This search looks for an estimated Vickers hardness of 4.4 GPa, within 0.1 GPa, among 9 crystals that contain aluminium. Each candidate is calculated in turn with PET-OMat-S in UPET. Known values of the mean nearest-neighbour distance, from earlier calculations, are listed for each candidate in the table.

| candidate | structure | mean nearest-neighbour distance (Å) |
|---|---|---|
| AlGa2SbAs2 | Cm | 2.5185 |
| AlGa2InAsP3 | Pm | 2.4174 |
| Al2In3Sb4As | R3m | 2.7303 |
| GaAlSb2 | R3m | 2.6930 |
| AlB2AsP2 | I-4m2 | 2.0965 |
| AlInP2 | P3m1 | 2.4299 |
| Al8SbAs2P5 | R3m | 2.4129 |
| AlIn2P3 | P3m1 | 2.4722 |
| AlGaInP3 | Pmm2 | 2.4243 |

Among crystals that contain aluminium, those with a larger mean nearest-neighbour distance mostly have a lower estimated Vickers hardness, according to earlier results. The search uses this trend.

We compute AlB2AsP2 first and obtain 12.4 GPa.

Since the value is above the target, we try GaAlSb2, with a larger mean nearest-neighbour distance of 2.6930 Å. This gives 4.4 GPa.

GaAlSb2 yields 4.4 GPa, which meets the target. The search required two runs.